# Screening crystals that contain aluminium by minimum direct gap

We have 11 crystals that contain aluminium. We want one whose minimum direct gap is 2.6 eV, give or take 0.1 eV. Candidates are calculated one by one with r2SCAN in GPAW. The calculations used structures already relaxed with a different method, PBEsol. The table below gives the known mean atomic mass of each candidate.

| candidate | structure | mean atomic mass (u) |
|---|---|---|
| YAlO3 | I4/mcm | 33 |
| NbAlO4 | P-4m2 | 31 |
| Al2SbAs2P | Cm | 59 |
| HgAl2Se4 | I-4 | 81 |
| LuYAl2O6 | P4/mmm | 41 |
| AlAgO2 | P6_3/mmc | 42 |
| ScAl3N4 | Pm-3m | 23 |
| GaAl3As4 | P-43m | 56 |
| Al2Ga2Sb3As | P-4m2 | 79 |
| AlGa3Sb4 | P-43m | 90 |
| ScAl2GaN4 | I-4 | 28 |

We use a rule from earlier results for crystals that contain aluminium. A higher mean atomic mass usually comes with a smaller minimum direct gap. This guides the choice. We begin with HgAl2Se4. It gives 2.0 eV. That is too low. So we pick a crystal with a lower mean atomic mass: Al2SbAs2P, whose mean atomic mass is 59 u. It gives 1.0 eV. So Al2SbAs2P moved us away from the target. The rule of thumb fails here, and the mean atomic mass is not the whole story. The search goes on. A lower mean atomic mass should bring the value up. So we try NbAlO4, at 31 u. The result is 2.7 eV. NbAlO4 gives 2.7 eV, which meets the target of 2.6 eV. That took three runs.